Target mean nearest-neighbour distance of Na2Li4HgPb (P4/mmm): scan over biaxial strain in the (001) plane

This search looked for the biaxial strain in the (001) plane at which Na2Li4HgPb (P4/mmm) had a mean nearest-neighbour distance of 2.9928 Å, within 0.0010 Å. All runs used PET-OMAD-S in UPET. The available settings were -0.8, 0, +0.8 and +1.6 %, and no runs were made at other values.

At 0 %, the first calculation gave 2.9728 Å.

The result was too low, and it is known that stretching a crystal usually moves its atoms apart. The search therefore moved to +1.6 %, which gave 2.9923 Å.

This was close enough to the target, and we stopped the search at that point.